The task is to pick, from 11 crystals that contain tantalum, one with a formation energy of -1.90 eV/atom, allowing 0.10 eV/atom either way. The formation energy of each candidate is calculated with PBE in SIESTA 5.4.2, one at a time. Here are the candidates with their mean atomic mass, which is known in advance.

```
candidate,structure,mean atomic mass (u)
Ta2Al3C4,P6_3/mmc,54.54
TiTa3O8,P2/m,59.89
Ba2TaMnO6,P4/mmm,60.65
Ba2TaGaO6,P4/mmm,62.13
Ta6Si2B,P-62m,128.08
TaAu7,Im-3m,194.97
TaAsO4,Cmmm,53.31
Ta2NbC3,P-6m2,81.81
TaNb2C3,P-3m1,67.13
HfTa3Nb2N6,Cm,82.60
ZrTaAl4,Imma,63.35
```

A useful guide here comes from earlier results for crystals that contain tantalum. In these, a higher mean atomic mass is mostly found together with a higher formation energy, and we chose candidates accordingly.

Our first choice is TaAu7, with a calculated formation energy of 0.24 eV/atom.

The result is above the target. Following the rule of thumb, we turn to a lower mean atomic mass and try Ta6Si2B (128.08 u), which gives -0.46 eV/atom.

That is too high. The next candidate should have a lower mean atomic mass, so we choose Ta2NbC3, with 81.81 u, and obtain -0.25 eV/atom.

The result for Ta2NbC3 does not fit the rule of thumb, since it lies further from the target than before. More than the mean atomic mass must play a part, so we keep searching. We need to bring the value down, so the next crystal should have a lower mean atomic mass. We pick TaAsO4 (53.31 u) and get -1.92 eV/atom.

This crystal is therefore the one we set out to find, with -1.90 eV/atom as the target, and no further candidates needed checking.